In this example we wanted to know at which thickness of a film with (11-20) faces the surface energy of NaCrS2 (R-3m) reached 0.87 J/m², within 0.02 J/m². We answered this with PBEsol calculations in the unnamed plane-wave code. We could only run calculations at 3.5, 5.3, 7.1 and 8.8 Å, so we limited the search to these settings.

We started at 3.5 Å and got 0.61 J/m². We had started at one end of the range, and the result there was already too low. Because no setting lay further out on that side, the search could only continue in the other direction. The next run used 5.3 Å and returned 0.84 J/m². The last step went the right way but not far enough. We moved further, to 8.8 Å, and got 0.94 J/m². With the target between the results at 5.3 Å and 8.8 Å, we chose 7.1 Å as the next setting. It gave 0.88 J/m². This was within the tolerance, so the search stopped here.